The task is to find the shear strain between [11-20] and [1-100] that brings the minimum direct gap of GaInP2 (P3m1) to 1.28 eV within 0.01 eV. I use G0W0@PBE in VASP for each run. I did not relax the structures again, as this had been done beforehand with PBEsol. For the calculations, I am limited to 0, +1.5, +3 and +4.5 %.

Starting at 0 %, I get 1.38 eV.

Starting from the extreme setting gave a value that is too high, so I move inward to +3 %. The result is 1.28 eV.

The result lies within the tolerance, and I end the search.